Locating a prescribed surface energy among films that contain niobium

Of 14 films that contain niobium, one with a surface energy of 1.268 J/m², within 0.080 J/m², is sought. Each candidate is calculated in turn with PBE in VASP 6.6.1.

The table lists the mean nearest-neighbour distance of each candidate as obtained in earlier calculations.

```
candidate         crystal structure    film  mean nearest-neighbour distance (Å)
NbSiAs(100)                  P4/nmm  10.5 Å                               2.5869
Li2TaNbO6(11-20)                R-3   7.8 Å                               1.9090
TiNbRu2(110)                Heusler   6.6 Å                               2.6467
NbPS(001)                      Immm  12.0 Å                               2.4634
NbReSi(10-10)                 P-62m   5.9 Å                               2.5324
NbVO5(100)                   Pmn2_1   9.3 Å                               1.7487
TaNbVC3(010)                   Imm2   8.8 Å                               2.0916
ZrNbN2(11-20)                 P-6m2   4.6 Å                               2.0454
NbMoAs2(010)                 P2_1/m   5.2 Å                               2.4920
ScNbO4(001)                  I4_1/a  10.6 Å                               1.9219
NbCo3(0001)                P6_3/mmc   6.2 Å                               2.4910
Ta2NbSi6(001)                  C222  13.2 Å                               2.5927
NbAlO4(001)                    C2/m  12.4 Å                               1.8744
NbWO4(100)                     Cmmm   7.0 Å                               1.9519
```

In earlier results for films that contain niobium, the surface energy is mostly higher where the mean nearest-neighbour distance is larger. This is used to select among the candidates.

Starting with NbCo3(0001), the surface energy comes out as 2.633 J/m².

Above the target, so the choice moves to a smaller mean nearest-neighbour distance. Li2TaNbO6(11-20) (1.9090 Å) gives 1.122 J/m².

The last two results, joined by a straight line, place the target near a mean nearest-neighbour distance of 1.9652 Å. NbWO4(100), with 1.9519 Å, comes nearest and gives 1.257 J/m².

The target is 1.268 J/m², and this crystal meets it. Total: three runs.